**Tuning the volume per atom of GaN (zinc blende) by share of N replaced by P**

Using r2SCAN in the unnamed plane-wave code, we search for the share of N replaced by P at which GaN (zinc blende) has a volume per atom of 17.857 Å³, to within 0.400 Å³. Calculations are available only at 0, 25, 50, 75 and 100 %.

At 25 %, the first calculation yields 13.364 Å³.

A single run leaves the direction open, and the value is below the target. We therefore calculate at 0 % as well and obtain 11.374 Å³.

The linear estimate from the last two runs places the target near 81 %. We run at 75 %, the closest available setting, and obtain 17.727 Å³.

The result meets the target of 17.857 Å³ within the tolerance, ending the search after three runs.